**Setting the strain normal to the plane of MnFeNi6 (P4/mmm) by biaxial strain in the (110) plane**

Which biaxial strain in the (110) plane gives MnFeNi6 (P4/mmm) a strain normal to the plane of 1.813 %? A deviation of up to 0.200 % is accepted. The strain normal to the plane is calculated with PBE in Quantum ESPRESSO 7.5. Calculations can be done for -2.4, -1.2, +1.2 and +2.4 % and for no other setting.

The first run, at +2.4 %, gives -1.300 %. The result is too low, and a crystal that is stretched in a plane usually gets thinner across it. So -1.2 % is the next setting. It yields 0.826 %.

By a linear estimate, the target lies at about -2.9 %. The closest available setting is -2.4 %, and it gives 1.780 %. Close enough to the target of 1.813 %. The search ends after three runs.

All runs described above appear below, in order.

| strain (%) | normal strain (%) |
|---|---|
| 2.4 | -1.300 |
| -1.2 | 0.826 |
| -2.4 | 1.780 |